A target Debye temperature among crystals of space group Pm-3m

Among 15 crystals of space group Pm-3m, the task is to identify a crystal whose Debye temperature equals 632.0 K within 20.0 K. Each candidate in turn is calculated with PBEsol in VASP.

Earlier calculations provide the mean nearest-neighbour distance of each candidate, and the table below summarises them.

```
candidate  mean nearest-neighbour distance (Å)
Ca3AsI3                                  3.073
Ca3AsN                                   2.550
Mg3PbSe4                                 2.838
Y3TlC                                    2.631
KNa3Cl4                                  2.905
LaY3As4                                  2.924
Lu3InP                                   2.725
Y4P3S                                    2.783
Rb4Br3Cl                                 3.390
Cu3AgBr4                                 2.697
Na8S3O                                   2.624
Ba4Se3O                                  3.186
K4I3F                                    3.401
Ti3InC                                   2.274
Zr3HfN4                                  2.269
```

Earlier results suggest a useful rule for crystals of space group Pm-3m: where the mean nearest-neighbour distance is larger, the Debye temperature is mostly lower. The search followed this rule in choosing candidates.

As a starting point, Mg3PbSe4 is calculated, giving a Debye temperature of 301.9 K.

The value falls short of the target, and the search therefore moves to a smaller mean nearest-neighbour distance. For Zr3HfN4, with a mean nearest-neighbour distance of 2.269 Å, the result is 622.8 K.

This value meets the target within the tolerance, so this crystal is the one being looked for.